Using PBEsol in VASP 6.6.1, I searched for the pressure at which TiAlCu2 (Heusler) has a density of 6.76 g/cm³, to within 0.05 g/cm³. The available runs cover 0, 4, 8 and 16 GPa and nothing in between.

I start at 16 GPa and get 6.92 g/cm³.

At this point the value was too high, and it is known that pressure raises the density. Following that, I tried 4 GPa, which gave 6.50 g/cm³.

Drawing a straight line through the last two results puts the target at about 11.4 GPa. At 8 GPa, the nearest setting I can use, the result is 6.65 g/cm³.

I found no setting that works. 8 GPa and 16 GPa are neighbouring settings, and the target of 6.76 g/cm³ lies between their results, but neither result is within the tolerance. The closer one is 8 GPa, at 6.65 g/cm³. A straight line between the two results reaches the target at about 11.3 GPa.

I list the runs below in the same order as I carried them out.

```
pressure (GPa)  density (g/cm³)
16                         6.92
4                          6.50
8                          6.65
```